Using CP2K and LDA, the band gap is calculated for candidates from a set of 11 crystals that contain zinc, one at a time, until a value within 0.07 eV of 0.77 eV is found. The crystal structures were relaxed beforehand with PBE. The mean atomic mass of each candidate is already known and is listed below.

\begin{tabular}{lr}
\hline
candidate & mean atomic mass (u) \\
\hline
MnZnTe2 (Cm) & 93.9 \\
ZnCdIN (R3m) & 79.7 \\
Zn4GaNi5 (P4/m) & 62.5 \\
ZnCd5Se6 (R3) & 91.8 \\
Zn4CdSnO6 (Cm) & 49.1 \\
Mg2Zn3SnSe3S3 (P31m) & 58.0 \\
MgZn5O6 (P-4m2) & 37.3 \\
MgZnO2 (Pmc2\_1) & 30.4 \\
MgZn3O4 (I-42m) & 35.6 \\
MgZnSi2N4 (P2\_1) & 25.2 \\
ZnPb2Te2S (P3m1) & 127.8 \\
\hline
\end{tabular}

Among crystals that contain zinc, a higher mean atomic mass has mostly gone with a smaller band gap in earlier results. The next candidate is chosen on this basis.

The first candidate is MnZnTe2. Its band gap is 0.98 eV.

Since the value exceeds the target, the search moves to a higher mean atomic mass. ZnPb2Te2S, at 127.8 u, gives 0.73 eV.

This is the crystal that was looked for. No further candidates are examined.